**Selection of a crystal with a specified minimum direct gap from crystals that contain bromine**

It was to be determined which of 13 crystals that contain bromine has a minimum direct gap of 3.756 eV within 0.100 eV. Candidates were calculated one after the other using GPAW at the HSE06@PBE level. The calculations were based on structures relaxed in advance with r2SCAN+D3(BJ).

The mean atomic mass, already known for each candidate, is listed in the following table.

| candidate | mean atomic mass (u) |
|---|---|
| BrF3 (Cmc2_1) | 34.2 |
| SnBr4 (P2_1/c) | 87.7 |
| MoTe4Br (P-1) | 114.4 |
| BeBr2 (Ibam) | 56.3 |
| GeBr4 (P-43m) | 78.4 |
| Mg4I5Br3 (Cm) | 81.0 |
| BiSeBr (Pnma) | 122.6 |
| Cd3Br4Cl2 (P-1) | 80.9 |
| InBr3 (C2/m) | 88.6 |
| HBr (I4mm) | 40.5 |
| BeIBr (Ima2) | 71.9 |
| BiSBr (Pnma) | 107.0 |
| SiBr4 (P2_1/c) | 69.5 |

The selection is guided by earlier results for crystals that contain bromine, in which a higher mean atomic mass mostly went with a smaller minimum direct gap.

The search was started with BeBr2. Its minimum direct gap was found to be 6.632 eV.

A result above the target was obtained, so BiSBr was selected, having a higher mean atomic mass of 107.0 u. The calculation gave 2.820 eV.

A linear estimate from the last two results indicated a mean atomic mass of about 94.6 u. The nearest remaining candidate, InBr3 (88.6 u), yielded 3.695 eV.

The target of 3.756 eV is thus met within the tolerance, and the search is concluded after three runs.